To find which of 9 crystals that contain boron reaches a formation energy of -0.3169 eV/atom within 0.0400 eV/atom, calculations with r2SCAN+D3(BJ) in the unnamed code are made candidate by candidate.

Listed below is the volume per atom of each candidate, taken from earlier calculations.

| candidate | structure | volume per atom (Å³) |
|---|---|---|
| GaAg2BS4 | I-4 | 18.5 |
| AlGa2BN4 | Pmm2 | 12.0 |
| AlBSbN | P-6m2 | 19.9 |
| B6Sb5P | P31m | 16.6 |
| GaAg2BSe4 | I-4 | 21.6 |
| InBPN | P-6m2 | 17.4 |
| AlB2N3 | R32 | 10.6 |
| AlGa2BAs4 | Pmm2 | 24.0 |
| AlB3PN3 | Pmm2 | 11.4 |

For crystals that contain boron, earlier results indicate that the formation energy is mostly higher where the volume per atom is larger. The search uses this as a guide.

Calculated first, GaAg2BS4 gives -0.5437 eV/atom. The value falls short, so the choice falls on a larger volume per atom: GaAg2BSe4 (21.6 Å³) yields -0.3219 eV/atom. The crystal thus meets the target within the tolerance, and the search ended.